Objective: a volume per atom of 11.465 Å³ ± 0.020 Å³ for ScN (rock salt), reached by adjusting the pressure. Method: r2SCAN, run in VASP 6.6.1. No settings other than 0, 2, 4 and 6 GPa can be run.

At 2 GPa, the first calculation yields 11.361 Å³.

The result so far is too low, and pressure lowers the volume per atom. On that basis the search continues with 0 GPa, which returns 11.466 Å³. This agrees with the target within tolerance, which ends the search.